The search is among 11 crystals that contain germanium. The target is an effective hole mass of 1.430 mₑ, within 0.070 mₑ. Calculations are made singly, with r2SCAN+rVV10 in VASP 6.6.1. The crystal structures were relaxed beforehand with r2SCAN. This is a different method. Earlier calculations give the following values of band gap for the candidates.

```
candidate           band gap (eV)
Si3GeO8 (Pmmm)               4.86
Zr2NiPtGe2 (P-4m2)           0.49
Hf2NiPtGe2 (P-4m2)           0.35
SiGe2SnO8 (Pmmm)             2.55
Ge2SeS (P4/nmm)              0.71
TiGe3O8 (C2/m)               2.22
ZrSiGe2O6 (Amm2)             2.92
Zr3GeO8 (Pmmm)               1.92
Si3Ge5SnPb (P1)              0.47
ZrHfGe2O8 (P-1)              3.22
Zr3Ge3N8 (P-6)               1.89
```

Earlier results for crystals that contain germanium show that those with a larger band gap mostly have a larger effective hole mass. This is used to guide the choice.

1. A first calculation is made for Zr3Ge3N8. It gives 1.328 mₑ.
2. The value is too low. The next candidate, TiGe3O8, has a larger band gap (2.22 eV). For it, 1.436 mₑ is obtained.

The target of 1.430 mₑ is met by this crystal. The search stops here.